Which of 13 films with (11-20) faces has an ionisation energy of 6.2 eV, within 0.1 eV? Candidates are calculated one by one with PBEsol in VASP. Geometry came from a prior r2SCAN relaxation.

For each candidate, band gap is already known from earlier calculations:

| candidate | crystal structure | film | band gap (eV) |
|---|---|---|---|
| MgO(11-20) | wurtzite | 5.0 Å | 2.8 |
| ScInN2(11-20) | P3m1 | 3.6 Å | 1.5 |
| Ga2SbAs(11-20) | P3m1 | 10.6 Å | 0.8 |
| AlBPN(11-20) | P3m1 | 7.9 Å | 1.7 |
| CdSiSbN(11-20) | P3m1 | 3.9 Å | 1.6 |
| InGaZnO4(11-20) | R3m | 8.2 Å | 1.4 |
| PbSbAsO6(11-20) | P312 | 7.8 Å | 2.6 |
| Cd3Hg2Se2S3(11-20) | R3m | 8.6 Å | 1.1 |
| SrGaSiH(11-20) | P3m1 | 8.4 Å | 0.5 |
| CsGeCl3(11-20) | R3m | 11.6 Å | 2.7 |
| MgCdSe2(11-20) | R3m | 4.3 Å | 2.5 |
| Ge2SnTe2Se(11-20) | P3m1 | 8.4 Å | 0.7 |
| MgS2(11-20) | R-3m | 21.9 Å | 1.0 |

Earlier results for films with (11-20) faces show that a larger band gap mostly comes with a higher ionisation energy. This guides the choice of candidate. Starting with Ga2SbAs(11-20), the ionisation energy comes out as 4.8 eV. This lies below the target. A crystal with a larger band gap is tried next: MgCdSe2(11-20), at 2.5 eV. The result is 6.1 eV. Match found after two runs: this is the crystal that was sought.